The aim is to find the biaxial strain in the (0001) plane at which the volume per atom of Al5In2Sb2As5 (R3m) reaches 26.69 Å³, within 0.08 Å³. Calculations with PET-OMat-S in UPET are used. Only the settings -2, -1, 0, +1 and +2 % are accessible to the calculations.

Starting at 0 %, the result is 27.03 Å³.

The value so far is too high. Since stretching a crystal usually gives it more volume, the next setting is -1 %, which gives 26.64 Å³. This lies within the tolerance, and the search is complete.